This search looked for the biaxial strain in the (100) plane at which ZrCu (Cmcm) had a Fermi velocity of 2.427 ×10⁵ m/s, within 0.009 ×10⁵ m/s. All runs used PBEsol in FLEUR MaX-R8.1. Structural relaxation had been carried out earlier with r2SCAN, and the relaxed structures were used as given. Runs were limited to -3, -1.5, 0, +1.5 and +3 %, and the answer was sought among these settings only.

We started at -3 %, which gave 2.445 ×10⁵ m/s. The first result, obtained at the end of the available range, was too high. Only one direction was left to search, and 0 % was tried next. It gave 2.391 ×10⁵ m/s.

A linear estimate from the last two runs put the target at about -2.0 %, so we ran at -1.5 %, the closest setting available. It gave 2.402 ×10⁵ m/s. We found no available setting that gave 2.427 ×10⁵ m/s within the tolerance. The target fell between the results of the adjacent settings -3 % and -1.5 %, with -3 % the closer at 2.445 ×10⁵ m/s. A linear estimate put the crossing near -2.4 %.